## Searching crystals of space group P3m1 for a crystal with the minimum direct gap I need

The question is which of 11 crystals of space group P3m1 has a minimum direct gap of 3.82 eV, within 0.05 eV. The minimum direct gap is calculated for one candidate at a time with LDA in Quantum ESPRESSO.

Here are the values of formation energy for the candidates, all from earlier calculations:

<table>
<tr><th>candidate</th><th>formation energy (eV/atom)</th></tr>
<tr><td>Mo2TeSeS2</td><td>-0.74</td></tr>
<tr><td>LaScO3</td><td>-3.70</td></tr>
<tr><td>Al4InBN6</td><td>-1.18</td></tr>
<tr><td>AlGaIn6N8</td><td>-0.45</td></tr>
<tr><td>BaZn2AsP</td><td>-0.66</td></tr>
<tr><td>In3BN4</td><td>-0.06</td></tr>
<tr><td>CdPbTe2</td><td>-0.18</td></tr>
<tr><td>MgHgSe2</td><td>-0.69</td></tr>
<tr><td>Zn2SeS</td><td>-0.76</td></tr>
<tr><td>B6Sb5P</td><td>0.32</td></tr>
<tr><td>SrHfS3</td><td>-1.78</td></tr>
</table>

Earlier results for crystals of space group P3m1 show that those with a higher formation energy mostly have a smaller minimum direct gap, which helps guide the choice of the next candidate.

Starting with BaZn2AsP, the calculation gives 0.45 eV.

The value falls short, so the next choice is LaScO3, whose formation energy of -3.70 eV/atom is lower. Its result is 3.83 eV.

Since this meets the target value 3.82 eV, the search is finished.